Calculations with PET-OMAD-S in UPET 0.3.1 are used to find out at which biaxial strain in the (100) plane the density of NiPtSiGe (P2_1/m) equals 10.56 g/cm³, to within 0.01 g/cm³. Only the settings -2.25, -1.5, -0.75 and 0 % can be computed.

The first run, at 0 %, gives 10.49 g/cm³. The current result is too low. Since stretching a crystal usually lowers its density, the next setting is chosen on the side that corrects this, which is -0.75 %. It gives 10.56 g/cm³. This value matches 10.56 g/cm³ within the tolerance, which ends the search.